Goal: find the share of In replaced by Ga at which ScIn3O6 (R3) has a lattice parameter a of 5.3702 Å (±0.0200 Å). All runs used WC in SIESTA 5.4.2. Runs are only available at 0, 33.3, 66.7 and 100 %.

Starting at 66.7 %: 5.2509 Å.

That falls short, and the direction isn't clear from one run. At 100 % I get 5.1132 Å.

A linear estimate from the last two runs points to about 38 %, so I ran the nearest setting, 33.3 %: 5.3801 Å.

This is within the tolerance, and the search is done.